The task is to find which of 11 crystals of space group R3m has a volume per atom of 23.81 Å³, within 0.70 Å³. The volume per atom is calculated for one candidate at a time with revPBE in GPAW.

As a guide, the mean atomic mass of each candidate is tabulated below.

```
candidate   mean atomic mass (u)
GaAlSb2                       85
ZnSiN2                        30
KNbSe3                        74
AlInSbAs                      85
ZnGeN2                        42
MgZnO2                        30
Al3GaSbAs3                    62
Si6SnC                        37
GaBAs2                        58
Si6SnPb                       62
MgSnSeS                       64
```

In earlier work on crystals of space group R3m, crystals with a higher mean atomic mass have mostly shown a larger volume per atom. The next candidate is chosen with this in mind.

1. Starting with ZnGeN2, the result was 12.22 Å³.
2. Too low. Following the rule of thumb, KNbSe3 was chosen next for its higher mean atomic mass of 74 u, and it gave 29.17 Å³.
3. A linear estimate from the last two results placed the target at a mean atomic mass of about 64 u. The nearest candidate left was MgSnSeS (64 u), which gave 23.65 Å³.

The result matches the target of 23.81 Å³, so this is the crystal that was looked for. The search took three runs.